Among 11 crystals that contain selenium, one with a density of states at the Fermi level of 0.27 states/eV per atom, within 0.02 states/eV per atom, is sought. Candidates are calculated one at a time with rev-vdW-DF2 in VASP. Earlier calculations give the volume per atom of each candidate, as listed below.

| candidate | structure | volume per atom (Å³) |
|---|---|---|
| ReMoSe2S2 | P3m1 | 18.84 |
| Al2Ge2Se2S3 | P3m1 | 20.21 |
| GeSe | NiAs type | 22.95 |
| CdGeSe2 | I4/mcm | 22.82 |
| Cd2Ge2Te2SeS | Pm | 25.20 |
| Ga2Ge2Se2S3 | P3m1 | 20.49 |
| VTeSe | P-3m1 | 22.76 |
| NbMoSe2S2 | P3m1 | 19.94 |
| TiSiSe2 | Pmm2 | 20.19 |
| TaMoSe2S2 | P3m1 | 19.94 |
| PtSe2 | CdI2 type | 20.58 |

For crystals that contain selenium, earlier results show that the density of states at the Fermi level is mostly lower when the volume per atom is larger, so the next candidate is chosen with that in mind. ReMoSe2S2 comes first. Its density of states at the Fermi level is 0.57 states/eV per atom. That lies above the target. Choosing a larger volume per atom leads to VTeSe, at 22.76 Å³, which gives 0.21 states/eV per atom. Too low, so the search moves to a smaller volume per atom. PtSe2, at 20.58 Å³, gives 0.27 states/eV per atom. This crystal meets the target within the tolerance, which ends the search.